The biaxial strain in the (100) plane is sought at which the in-plane stress of Sr2MnFeO6 (P4/mmm) reaches 4.985 GPa, within 0.600 GPa. This is answered by calculations with PBEsol in VASP. Runs are possible only at -1.6, -0.8, +0.8 and +1.6 %.

First, -1.6 % is tried. It gives -5.967 GPa. -0.8 % is chosen next. The reason is that the current value is too low and more stretching needs more tensile stress. The run at -0.8 % gives -2.884 GPa.

The target is placed at about +1.24 % by a straight line through the last two runs. The run at +1.6 %, the nearest setting, gives 5.229 GPa. The tolerance is met, so no further runs are needed.